Selecting among crystals of space group I-4 by minimum direct gap

One candidate at a time, PBEsol calculations in VASP 6.6.1 give the minimum direct gap of 10 crystals of space group I-4, until one reaches 0.865 eV within 0.100 eV. The following table lists the volume per atom for each candidate, taken from earlier calculations.

```
candidate    volume per atom (Å³)
InCu2BTe4                  25.249
Si5GeN8                     9.878
BaSrWMoO8                  15.427
AlIn2BN4                   11.113
HfSi5N8                    10.472
LiSiBS4                    17.978
Li2SnPbTe4                 35.492
ZnCu2SiS4                  17.586
LiIn2AgSe4                 26.564
CdCuAgSiSe4                23.433
```

The choice of candidate follows a trend from earlier results for crystals of space group I-4: where the volume per atom is larger, the minimum direct gap is mostly smaller.

First calculated is AlIn2BN4. Its minimum direct gap comes out as 1.485 eV. To lower the result, the search moves to a larger volume per atom, choosing BaSrWMoO8 (15.427 Å³). Its result is 3.964 eV. Against expectation, BaSrWMoO8 moves the result away from the target. Since volume per atom does not account for everything, the search proceeds. Since the value is above the target, a crystal with a larger volume per atom is chosen next. This is Li2SnPbTe4, at 35.492 Å³, and it gives 0.848 eV. With this value inside the tolerance, the crystal is the one sought, and the workflow finishes after three runs.